Thickness of a film with (001) faces required for a target band gap in BaI2 (Pnma)

Target: a band gap of 4.59 eV for BaI2 (Pnma), within 0.03 eV. Parameter: thickness of a film with (001) faces. Method: rSCAN in GPAW 26.7.0. The input structures were relaxed with PBE prior to this work. Permitted settings for the runs: 5.4, 10.8, 16.3 and 21.7 Å.

The search starts at 21.7 Å, with a result of 3.90 eV. Run 1 was made at an extreme setting. Its result falls short of the target, which leaves the settings on one side as the only candidates. 16.3 Å follows and yields 4.01 eV. The target has not yet been reached in this direction, and 10.8 Å is tried next. The result is 4.49 eV. The result moved toward the target without reaching it, so the setting is taken further to 5.4 Å, giving 4.60 eV. The result is within the tolerance, so no further runs are needed. Total: four runs.